How I found the share of Pb replaced by Cd for a chosen longitudinal speed of sound in PbF2 (fluorite)

To find the share of Pb replaced by Cd that brings the longitudinal speed of sound of PbF2 (fluorite) to 4.40 km/s (within 0.06 km/s), I ran a series of PBEsol calculations in VASP 6.6.1. I can only run the calculations at 0, 25, 50, 75 and 100 %, so the answer has to come from one of those settings.

First I tried 50 %. That gives 4.13 km/s.

That is too low, and one run doesn't tell me which way to go, so I made a second run at 0 %. It gives 3.71 km/s.

Linearly, the last two runs point to about 82 %. I used 75 %, the nearest available setting, which comes out at 4.44 km/s.

That falls inside the tolerance, and the search took three runs in total.